The task is to find the biaxial strain in the (010) plane at which Al2Ga4SbP5 (Cm) has a mean nearest-neighbour distance of 2.4415 Å, give or take 0.0020 Å. We use GFN1-xTB in tblite and try one setting after another. Only -1.6, -0.8, 0, +0.8 and +1.6 % are available as settings for the runs, and any answer must be chosen from among them.

At +0.8 %, the starting point of the search, the result is 2.4337 Å.

Since the result so far is too low and since stretching a crystal usually moves its atoms apart, the sensible next step is +1.6 %. Running it gives 2.4423 Å.

This is close enough to 2.4415 Å to count as a match, so no further runs are needed. In total we made two runs.

Between the runs, the value would pass through exactly 2.4415 Å at about +1.526 %, according to interpolation.